You wanted to know what pressure brings the mean nearest-neighbour distance of BaTe (rock salt) to 3.44 Å, give or take 0.01 Å. I ran PBEsol calculations in VASP 6.6.1 to find out. We can run at 0, 1, 2 and 3 GPa, but not at anything in between or beyond those.

To begin with I did a run at 0 GPa and got 3.47 Å. Because pressure usually brings the atoms closer together, a value that is too high tells you which side of the range to search. I therefore went to 1 GPa and got 3.44 Å. That falls within the tolerance, so no further runs were needed.